Finding the pressure at which Ta4N5 (I4/m) reaches a chosen density

For Ta4N5 (I4/m), the question is what pressure gives a density of 13.60 g/cm³, within 0.02 g/cm³. Runs at different settings were calculated in the unnamed plane-wave code with PBEsol. It should be kept in mind that runs are possible only at -2, -1, 0, 0.3, 0.7, 1.5, 3, 5, 7.5 and 10 GPa.

The first run, at 0 GPa, gives 13.30 g/cm³. The current result is too low. From physics it is known that pressure raises the density. Following this, the next run used 3 GPa and gave 13.43 g/cm³. A straight line through the last two runs reaches the target at about 6.92 GPa. The nearest setting available is 7.5 GPa, which gives 13.61 g/cm³. With this value inside the tolerance, the search is finished.